Using PBE in VASP, we look for the pressure at which the effective electron mass of SiGeSnS6 (Cc) comes to 0.50 mₑ, with a tolerance of 0.01 mₑ. Our runs are limited to the settings 0, 1, 2 and 3 GPa.

We begin with a run at 0 GPa, which gives 0.57 mₑ.

I start at one end of the range, and the result is too high. This leaves settings on one side only. With 2 GPa, the value becomes 0.50 mₑ.

This meets the target of 0.50 mₑ within the tolerance, and the search finishes after two runs.